Finding the right biaxial strain in its plane for the band gap of Zr3Hf2S10 (single layer)

The aim was a band gap of 1.849 eV for Zr3Hf2S10 (single layer), within 0.030 eV, by adjusting the biaxial strain in its plane. All runs were HSE06@PBE calculations in GPAW. These calculations start from structures relaxed earlier with PBE. We can run at -2.4, -1.2, 0, +1.2 and +2.4 %, but not at anything in between or beyond those.

A first calculation at +2.4 % came out at 2.503 eV. The first run used a setting at one end of the range, and its result was too high. That leaves only the settings on one side, so I tried 0 % next, which gave 2.209 eV. A linear estimate from the last two points puts the target at roughly -2.9 %, so the next run was at -2.4 %, the closest available setting, giving 1.865 eV. That falls within the tolerance, so no further runs were needed.